The question addressed was at which biaxial strain in the (001) plane the mean nearest-neighbour distance of NbC (rock salt) attains 2.2311 Å, within 0.0009 Å. It was answered by PBE calculations performed with CP2K 2026.2. For this search, computations are limited to the settings 0, +0.75, +1.5 and +2.25 %.

A first calculation was made at 0 %, yielding 2.2490 Å. A value above the target was obtained in the first run, which used a setting at one end of the range. The search is therefore continued on the one remaining side, with +0.75 %. The result is 2.2431 Å.

According to a straight line through the last two runs, the target lies at about +2.28 %. The closest setting available, +2.25 %, gave 2.2316 Å. The tolerance is met, and the search is concluded with three runs in total.